# Screening crystals that contain gallium for a given minimum direct gap

The search covers 10 crystals that contain gallium, with the goal of a minimum direct gap of 0.90 eV to within 0.06 eV. Candidates are calculated one by one with HSE06@PBE as implemented in GPAW. All structures had first been relaxed using PBEsol, and these calculations start from the relaxed geometries.

For all candidates, the mean atomic mass is available in advance, as shown below.

| candidate | structure | mean atomic mass (u) |
|---|---|---|
| YGa4InN6 | Cm | 47.2 |
| GaC2N | P222_1 | 26.9 |
| AlGa2P3 | I-4m2 | 43.2 |
| AlGa5As4P2 | R3 | 61.4 |
| Ga2InAsP2 | I-4m2 | 65.2 |
| Ga2Tl2Te3Se | Fmm2 | 126.2 |
| Ga5InP6 | Pmm2 | 54.1 |
| GaInS3 | Cc | 56.1 |
| Al2GaSb3 | I-4m2 | 81.5 |
| GaAlN2 | Cm | 31.2 |

In earlier results for crystals that contain gallium, those with a higher mean atomic mass mostly had a smaller minimum direct gap. The search relies on this trend when choosing candidates.

Starting with YGa4InN6, the search obtains a minimum direct gap of 2.37 eV. Because the last result is too high, the search moves to a crystal with a higher mean atomic mass, namely Al2GaSb3 (81.5 u). The result is 1.31 eV. This is too high, so the next candidate should have a higher mean atomic mass: Ga2Tl2Te3Se, with 126.2 u. It gives 0.61 eV. The search ended without a match. Judging from the results so far and the rule that guided the search, the sought crystal should have a mean atomic mass between 81.5 u and 126.2 u, but none of the untried candidates falls in that range. The closest result, 0.61 eV, belonged to Ga2Tl2Te3Se.